The pressure is adjusted until the lattice parameter c of Ga2In3BN6 (P3m1) lies within 0.0070 Å of 16.0546 Å. Each run uses PET-OMAD-S as implemented in UPET 0.3.1. Runs could be carried out at 0, 2.5, 5 and 7.5 GPa and at no other setting.

The first run, at 0 GPa, gives 16.1854 Å. The value obtained so far was too high. It is known that pressure usually shortens the lattice parameters. The next run therefore used 5 GPa, on the side this points to. It gave 16.0907 Å. A linear estimate from the last two results points to about 6.9 GPa. The run at 7.5 GPa, the closest available setting, gives 16.0498 Å. This value is within the tolerance. The search ends after three runs.